Finding the biaxial strain in the (010) plane that gives CdSn5S6 (Pm) a chosen effective hole mass

The aim is to find the biaxial strain in the (010) plane at which CdSn5S6 (Pm) has an effective hole mass of 0.319 mₑ, within 0.006 mₑ. The runs use r2SCAN+rVV10 in VASP. Runs can be made at -1.5, -0.75, 0, +0.75 and +1.5 % only.

The search starts at +1.5 %. This gives 0.386 mₑ. A result that is too high at an extreme setting leaves settings on one side only. The search therefore continued with 0 %. This run gave 0.330 mₑ. The value moved toward the target but did not reach it. So -0.75 % is tried next. It gives 0.302 mₑ. Neither -0.75 % nor 0 % gives a result within the tolerance, although the target of 0.319 mₑ lies between them. They are neighbouring settings. The closer value, 0.330 mₑ, belongs to 0 %. A straight line between the two results reaches the target at about -0.29 %.